The question is at which pressure the volume per atom of LiScF4 (R-3m) reaches 11.07 Å³, within 0.05 Å³. Calculations with PBE in Quantum ESPRESSO 7.5 answer it. No runs can be made at settings other than 0, 2.5, 5 and 7.5 GPa.

Run 1: 5 GPa. Result: 10.70 Å³. The last result was too low. It follows from physics that pressure lowers the volume per atom. The search accordingly proceeds to 0 GPa. The run gives 11.47 Å³. Drawing a straight line through the last two runs puts the target at about 2.6 GPa. The run is made at 2.5 GPa, as close as possible. It gives 11.05 Å³. This value is within the tolerance around the target of 11.07 Å³. The search is complete after three runs.

The following table gives every run described so far. The rows follow the order in which the runs were made.

```
pressure (GPa),volume per atom (Å³)
5,10.70
0,11.47
2.5,11.05
```